## Finding the biaxial strain in the (0001) plane at which Fe3RuSi4 (R3) reaches a target strain normal to the plane

The aim is the biaxial strain in the (0001) plane that brings the strain normal to the plane of Fe3RuSi4 (R3) to −0.616 %, within 0.060 %. Calculations with PET-OMat-S in UPET 0.3.1 answer this. Calculations are available only at -1, -0.5, +0.5 and +1 %.

The first run, at +0.5 %, gives −0.297 %.

Because a crystal that is stretched in a plane usually gets thinner across it, a value that is too high calls for +1 %. This gives −0.583 %.

The target of −0.616 % is thus met within tolerance, after two runs.